# Ti (hcp): finding the shear strain between [0001] and [11-20] for a given Fermi velocity

Which shear strain between [0001] and [11-20] gives Ti (hcp) a Fermi velocity of 2.595 ×10⁵ m/s, within 0.004 ×10⁵ m/s? Runs with PBEsol in VASP 6.6.1 settle this. The available settings are 0, +2.25, +4.5 and +6.75 %. Runs cannot be performed anywhere else.

The first run, at 0 %, gives 2.539 ×10⁵ m/s.

Since the first run was already at an end of the range and came out too low, all remaining settings lie on one side. +4.5 % is next and gives 2.597 ×10⁵ m/s.

The result agrees with the target of 2.595 ×10⁵ m/s within the tolerance, so no further runs are needed.